The question addressed here is what biaxial strain in the (001) plane gives Cu3Au (Cu3Au type) an in-plane stress of 1.9 GPa, within 0.2 GPa. It is answered by a sequence of r2SCAN calculations in GPAW 26.7.0. Calculations are available only at the following settings: -1.6, -0.8, +0.8 and +1.6 %.

The first run, at -0.8 %, gives -1.1 GPa.

So far the result is too low. It is known that more stretching needs more tensile stress. The search therefore moves to +1.6 %, which yields 1.8 GPa.

This is close enough to the target of 1.9 GPa to satisfy the tolerance. The search therefore ends, having required two runs.